We searched for the biaxial strain in the (001) plane that brought the Poisson's ratio of CsAu (CsCl type) to 0.2762, within 0.0005, using PBEsol calculations performed with Quantum ESPRESSO 7.5. The grid of settings comprised -1, -0.5, 0, +0.5 and +1 % only.

The initial setting was 0 %, giving 0.2730. A second run was needed to determine the direction, because the value was too low. At +0.5 % it gave 0.2704. The straight line through the previous two runs crossed the target at about -0.62 %. At -0.5 %, the setting nearest to this, the value was 0.2761. The result met the target of 0.2762 within the tolerance, so no further runs were made.